### Which pressure gives YTiO3 (P3m1) the wanted lattice parameter a

Here is how I found the pressure at which YTiO3 (P3m1) has a lattice parameter a of 3.467 Å, to within 0.003 Å. All runs were done with PBE in VASP. Runs are possible only at 0, 5, 10 and 20 GPa, so that is the set of settings to choose from.

My starting point was 0 GPa, and the result there was 3.482 Å. The value so far was too high, and since pressure usually shortens the lattice parameters, the next setting had to lie on the side that corrects this. I chose 5 GPa, which gave 3.468 Å. Since this lies within the tolerance, the search was complete after two runs.